### Value of number of layers giving a required ionisation energy for GeS (Pnma)

For GeS (Pnma), the number of layers is varied until the ionisation energy is 5.210 eV within 0.003 eV. All runs use HSE06@PBE in GPAW. Geometries come from a prior relaxation with rev-vdW-DF2. No settings other than 1, 2, 3 and 4 layers are available for runs.

The search starts at 2 layers, with a result of 5.229 eV. This is too high, and one run does not show which way to go. A second run at 1 layer gives 5.475 eV.

That step went the wrong way. Reversing to 4 layers gives 5.211 eV. The result is within the tolerance, and the search stops.